# Searching crystals with the rock-salt structure for a target Fermi velocity

Which of 11 crystals with the rock-salt structure had a Fermi velocity of 4.739 ×10⁵ m/s, within 0.300 ×10⁵ m/s? To find out, we calculated the Fermi velocity of one candidate at a time, using r2SCAN in GPAW. Before these calculations, the crystal structures had been relaxed with PBE.

To guide the search, we used the mean atomic mass, which was already known for all candidates. The table below gives it.

| candidate | mean atomic mass (u) |
|---|---|
| ZrN | 52.62 |
| InTe | 121.21 |
| HfP | 104.73 |
| FeSe | 67.41 |
| TiN | 30.94 |
| HfN | 96.25 |
| TaC | 96.48 |
| InSe | 96.90 |
| CrN | 33.00 |
| ZrAs | 83.07 |
| MnS | 43.50 |

We used a trend seen in earlier results for crystals with the rock-salt structure: those with a higher mean atomic mass mostly had a higher Fermi velocity. This guided which candidate we picked.

As the first candidate we took HfN. The result was 11.011 ×10⁵ m/s.

This was too high, so next we chose a crystal with a lower mean atomic mass: CrN, whose mean atomic mass is 33.00 u. It gave 2.556 ×10⁵ m/s.

We drew a straight line through the last two results. It reached the target at a mean atomic mass of about 49.33 u, so we took ZrN, the closest remaining candidate at 52.62 u. It gave 10.504 ×10⁵ m/s.

The last two results defined a straight line, which met the target at a mean atomic mass of about 38.39 u. We chose MnS (43.50 u) as the closest match and obtained 4.575 ×10⁵ m/s.

This was the crystal we had been looking for, so the search stopped here.